## Search over biaxial strain in the (001) plane for a target volume per atom of Ge7SnSe8 (Cm)

To find out which biaxial strain in the (001) plane brought the volume per atom of Ge7SnSe8 (Cm) to 24.794 Å³ (within 0.040 Å³), I did a series of calculations in the unnamed plane-wave code with r2SCAN+rVV10. Only the settings 0, +0.8, +1.6 and +2.4 % were available for runs, so I could not check anything in between.

Starting at 0 %, I got 24.188 Å³. The result so far was too low, and stretching a crystal usually gives it more volume. That pointed to +0.8 % as the next setting, which gave 24.491 Å³. Drawing a straight line through the last two results put the target at roughly +1.60 %, so I ran the closest available setting, +1.6 %. It gave 24.782 Å³. With that run inside the tolerance, the search was complete after three runs.

Here are all the runs described above, in the order I ran them:

| strain (%) | volume per atom (Å³) |
|---|---|
| 0 | 24.188 |
| 0.8 | 24.491 |
| 1.6 | 24.782 |